# Finding the biaxial strain in the (0001) plane that gives ScInO3 (R-3) a chosen volume per atom

At which biaxial strain in the (0001) plane does the volume per atom of ScInO3 (R-3) reach 13.37 Å³, within 0.02 Å³? Calculations with PBEsol in CP2K 2026.2 answer this. Calculations are available only at the following settings: -1, -0.5, 0, +0.5 and +1 %.

At 0 %, the first calculation gives 13.21 Å³. The value so far is too low. Since stretching a crystal usually gives it more volume, the next setting should lie on the side this indicates, so we try +1 %. It gives 13.37 Å³. That is close enough to 13.37 Å³, and the search stops after two runs.